We look among 13 crystals of three elements for one whose minimum direct gap is 1.50 eV, to within 0.04 eV. Each candidate is calculated separately with PW91 in GPAW. Before these calculations, the structures had been relaxed with PBE+D3(BJ). The mean atomic mass of every candidate is already known:

```
candidate,structure,mean atomic mass (u)
BiTeCl,P6_3mc,124.01
HfSeS,P3m1,96.51
MoTeSe,P6_3mc,100.84
LuTaCl8,P2,63.95
WTeSe,P6_3mc,130.14
Hf2SnS6,C2/m,74.23
MoSeS,R3m,68.99
Li2Nb4O11,C2/m,33.03
WMo3S8,P-6m2,60.68
YTaCl8,P2,55.35
ZrSeS,P3m1,67.42
ScTaCl8,P2,50.95
SnSeS,P6_3mc,76.58
```

For crystals of three elements, earlier results point one way: a higher mean atomic mass mostly comes with a smaller minimum direct gap. The choice of candidate follows this.

1. We start with Li2Nb4O11, which gives 2.67 eV.
2. Since that is too high, we pick a crystal with a higher mean atomic mass, namely MoTeSe at 100.84 u. It gives 1.28 eV.
3. Join the last two results with a straight line and the target falls at a mean atomic mass near 90.11 u. We take HfSeS (P3m1), with 96.51 u, and get 1.55 eV.

After three runs, the search ends without a match. The rule behind the search, together with the results, puts the mean atomic mass of the wanted crystal between 96.51 u and 100.84 u, and no candidate we have not yet tried lies in that interval. The nearest result was for HfSeS (P3m1), with 1.55 eV.